# Finding the pressure at which KLaCr2O6 (P4/mmm) reaches a target mean nearest-neighbour distance

To find the pressure that brings the mean nearest-neighbour distance of KLaCr2O6 (P4/mmm) to 2.039 Å (tolerance 0.001 Å), we ran a series of r2SCAN calculations in the unnamed code. Within this study, runs can be made at 0, 2, 4 and 8 GPa and at no other setting.

Starting from 0 GPa, we obtain 2.045 Å. At this stage the result was too high. It is known that pressure usually brings the atoms closer together, so 2 GPa was chosen next, giving 2.038 Å.

Since this result is within the tolerance, no further runs were needed. In total, the search took two runs. A value of exactly 2.039 Å corresponds, by interpolation, to roughly 1.71 GPa.